Which of 13 crystals of three elements has a band gap of 1.8 eV, within 0.1 eV? The band gap is calculated with PBE+D3 in SIESTA, one candidate at a time.

Values of formation energy, known from earlier calculations, are as follows for each candidate.

```
candidate,structure,formation energy (eV/atom)
In3BP4,P-43m,-0.11
Ag3SbO3,R3c,-0.50
GaAgTe2,I-42d,-0.23
Ge3SnO8,P2,-1.56
KLi3Br4,Pm-3m,-1.89
Al2AsP,Pmn2_1,-0.57
Mg5Te4Se,R3m,-0.93
Ge3Sn3N8,R3,0.13
Cd2HgTe3,P3m1,-0.29
MgHgSe2,P3m1,-0.80
AlGa5Sb6,Cm,-0.15
Si2SnO6,C2,-2.34
Mg4TeSe3,P-43m,-1.17
```

For crystals of three elements, earlier results suggest that a higher formation energy usually comes with a smaller band gap, so the choice follows that trend.

First, KLi3Br4 is calculated, with a band gap of 4.3 eV.

The value is too high. Moving to a higher formation energy, we calculate Ag3SbO3, whose formation energy is -0.50 eV/atom, and obtain 1.8 eV.

This matches the target of 1.8 eV within the tolerance. The crystal sought has been found.